# Finding a crystal with a target maximum zone-centre phonon frequency without LO shift among crystals of space group R3m

Goal: find, among 10 crystals of space group R3m, one with a maximum zone-centre phonon frequency without LO shift of 394.4 cm⁻¹ (±20.0 cm⁻¹). Each candidate is calculated in turn with PET-MAD-S 1.6 in UPET.

Previous calculations provide the bulk modulus for each candidate, listed below.

| candidate | bulk modulus (GPa) |
|---|---|
| In3Au2Pd | 81.19 |
| Y2Hf3PC4 | 145.87 |
| Sc2AlInN4 | 212.38 |
| HfNb2V2N5 | 253.94 |
| Si9GeSn6 | 62.02 |
| Zn7Se3S4 | 68.42 |
| GaAlSb2 | 49.97 |
| AlB3As2P2 | 115.92 |
| Si6Ge7Sn | 73.45 |
| Ga2CS | 93.58 |

The choice uses a trend from earlier results for crystals of space group R3m: where the bulk modulus is higher, the maximum zone-centre phonon frequency without LO shift is mostly higher too.

First candidate HfNb2V2N5, result 612.1 cm⁻¹. Above the target. A lower bulk modulus is tried with Y2Hf3PC4 (145.87 GPa), which gives 604.3 cm⁻¹. Too high. A lower bulk modulus should help, so Si6Ge7Sn (73.45 GPa) comes next and yields 408.3 cm⁻¹. It matches 394.4 cm⁻¹, which ends the search after three runs.